**Finding a given minimum direct gap within crystals of space group Cm**

The aim is to find, among 15 crystals of space group Cm, one with a minimum direct gap of 1.4 eV, within 0.1 eV. Candidates are calculated one by one with PBE0@PBE in GPAW. The crystal structures were relaxed beforehand with r2SCAN+D3(BJ). The table lists the known mean atomic mass of each candidate.

| candidate | mean atomic mass (u) |
|---|---|
| WMoSe2S2 | 84 |
| Ga2TeSe | 87 |
| Bi3SbTe4S2 | 132 |
| Al8Te2Se3S3 | 50 |
| W4Se5S3 | 102 |
| ZrSn2Se3S3 | 74 |
| WMoSeS3 | 76 |
| W4TeSe4S3 | 106 |
| In2TeSe | 109 |
| W3MoTeS7 | 83 |
| WMo3Se2S6 | 68 |
| In3Se2S | 89 |
| W4SeS7 | 87 |
| Mo4Te2SeS5 | 73 |
| Ga3In3TeSe5 | 90 |

For crystals of space group Cm, earlier results show mean atomic mass and minimum direct gap mostly moving in opposite directions. A higher mean atomic mass therefore points to a smaller minimum direct gap.

First calculated is W4Se5S3: 2.5 eV. Above the target. Next is Bi3SbTe4S2, whose mean atomic mass is higher at 132 u, giving 1.2 eV. Below the target. Next is In2TeSe, whose mean atomic mass is lower at 109 u, giving 1.4 eV. This crystal is the one sought, and the search ends.